A hunt through crystals that contain vanadium for a target elastic constant C44

Among 10 crystals that contain vanadium, we calculate the elastic constant C44 of one candidate at a time with PET-OMat-S in UPET, looking for one within 4.00 GPa of 38.63 GPa. From previous calculations, the candidates have these values of formation energy:

\begin{tabular}{lrr}
\hline
candidate & structure & formation energy (eV/atom) \\
\hline
NaVCuN2 & P-4m2 & -0.292 \\
VInGeC & R3m & 0.677 \\
Ta2VP3 & P-6 & -0.281 \\
VAg3 & P4/mmm & 0.237 \\
TaVS8 & P422 & -0.482 \\
VTlSnC & P3m1 & 0.939 \\
Ti2Ta2VN5 & I4mm & -1.318 \\
V2CrWN2 & P4mm & -0.665 \\
ZrTi2VN4 & P4/mmm & -1.549 \\
Sc7V & P-6m2 & 0.117 \\
\hline
\end{tabular}

Earlier results for crystals that contain vanadium offer a useful guide: those with a higher formation energy mostly have a lower elastic constant C44. The search begins with NaVCuN2, giving 10.07 GPa. The value lies below the target. A crystal with a lower formation energy should help, so TaVS8 (−0.482 eV/atom) is next, giving 40.62 GPa. That matches the target of 38.63 GPa, so this crystal is the one the search was after.